At which biaxial strain in the (111) plane does Ni3Ge (Cu3Au type) reach a density of 9.913 g/cm³, within 0.030 g/cm³? We answer that by running r2SCAN calculations in the unnamed code. Keep in mind that the choices are -4.5, -3, -1.5 and 0 %. We can't do a run at any other setting.

At 0 %, the result is 9.368 g/cm³.

We know that stretching a crystal usually lowers its density. With the current value too low, the sensible next step is -3 %, and that gives 9.739 g/cm³.

From a straight line through the last two runs, the target should be around -4.4 %. We run at -4.5 %, the nearest available setting, and get 9.931 g/cm³.

-4.5 % works, giving 9.931 g/cm³. We needed three runs to get there.